The aim is a band gap of 2.07 eV for BaTiO3 (P4mm), within 0.01 eV, and the setting to vary is the isotropic strain. Each run is an r2SCAN calculation in the unnamed code. Keep in mind that the only settings I am able to compute are -2.12, -0.31, 0 and +3.88 %.

My first calculation is at -0.31 %. It gives 2.25 eV.

The result lies above the target, and a second run is needed to find the direction. At +3.88 % it comes out at 2.07 eV. This is close enough to the target of 2.07 eV, and the search ends after two runs.